Which of 13 crystals of space group P3m1 has a volume per atom of 31.715 Å³, to within 0.700 Å³? We calculate the volume per atom with rVV10 in VASP, one candidate at a time.

The table below gives the known mean atomic mass of each candidate.

| candidate | mean atomic mass (u) |
|---|---|
| GeBiSb3Te7 | 128 |
| W2TeS3 | 99 |
| HfSnSeS3 | 79 |
| ZrSeS | 67 |
| Ti2VSe2S4 | 48 |
| InGe2SbTe5 | 113 |
| Si4Se7S | 58 |
| Sn2Te3Se | 117 |
| GeBi3SbTe7 | 143 |
| Hf2TeS3 | 97 |
| Pt4Se3SO4 | 93 |
| Nb3GeSnC3 | 63 |
| ZrHfNb2N4 | 64 |

In earlier results for crystals of space group P3m1, candidates with a higher mean atomic mass have mostly had a larger volume per atom, which points the search in a useful direction. We start with W2TeS3, whose volume per atom comes out as 20.401 Å³. To bring the value up, we pick GeBi3SbTe7, whose mean atomic mass of 143 u is higher. This yields 34.546 Å³. The linear estimate from the last two results places the target near a mean atomic mass of 134 u. The closest remaining candidate is GeBiSb3Te7, at 128 u, which yields 33.722 Å³. That is too high, so next we take a crystal with a lower mean atomic mass: Sn2Te3Se, whose mean atomic mass is 117 u. It gives 31.612 Å³. Since the result lies within the tolerance, this is the crystal sought and no further candidates need checking.